# Dependence of the strain normal to the plane of Hf5NbN6 (P-3m1) on biaxial strain in the (0001) plane

Calculations with LDA in SIESTA 5.4.2 are used to find the biaxial strain in the (0001) plane at which Hf5NbN6 (P-3m1) has a strain normal to the plane of 0.959 %, within 0.090 %. Runs are possible only at the following settings: -1, -0.5, +0.5 and +1 %.

A value of -0.919 % results from the initial run at +1 %. The value obtained so far is too low. Since a crystal that is stretched in a plane usually gets thinner across it, -0.5 % was run next, and 0.467 % was obtained.

The last two runs, joined by a straight line, point to about -1.03 %. The nearest setting that can be used is -1 %, where 0.927 % is found. This lies within the tolerance of the target, and the search is stopped here.

All runs are reported below in the sequence in which they were performed.

| strain (%) | normal strain (%) |
|---|---|
| 1 | -0.919 |
| -0.5 | 0.467 |
| -1 | 0.927 |